### Tuning the mean nearest-neighbour distance of CrMo3CN3 (Pm) by pressure

Goal: find the pressure at which the mean nearest-neighbour distance of CrMo3CN3 (Pm) reaches 2.119 Å, within 0.001 Å. Calculated with PBE in VASP 6.6.1. The available settings are 0, 1.5, 3 and 6 GPa. Nothing in between can be run.

Run 1, at 0 GPa, gives 2.123 Å. 3 GPa is next, because pressure usually brings the atoms closer together and the value so far is too high. It gives 2.117 Å. By a straight line through the last two points, the target lies at about 2.0 GPa. The run at 1.5 GPa, the closest setting available, gives 2.120 Å. This is within the tolerance of the target. The search ends.